### Selecting from crystals that contain barium by minimum direct gap

Task: find which of 8 crystals that contain barium had a minimum direct gap of 6.17 eV, within 0.10 eV. The minimum direct gap was calculated with PBE+D3 in GPAW, one candidate at a time. Geometry: relaxed with PBE prior to the calculations recorded here. Known beforehand, the mean atomic mass of each candidate is listed below.

| candidate | structure | mean atomic mass (u) |
|---|---|---|
| BaCa2AsP | P4mm | 64.68 |
| BaSeS | Cc | 82.79 |
| BaSnP2O8 | C2/m | 37.16 |
| BaCu2PBr | I4mm | 75.06 |
| Ba3BiN | P6_3/mmc | 127.00 |
| BaLiGaF6 | P-31c | 36.44 |
| BaCu2PI | I4mm | 84.46 |
| BaSrMg4Bi4 | P-3m1 | 115.81 |

The next candidate was chosen using earlier results for crystals that contain barium, in which a higher mean atomic mass mostly came with a smaller minimum direct gap. First candidate: BaSnP2O8. Its minimum direct gap came out as 3.80 eV. Since the value was too low, the next candidate needed a lower mean atomic mass. BaLiGaF6, at 36.44 u, was run and gave 6.18 eV. The value fell within the tolerance, so the search ended with this crystal.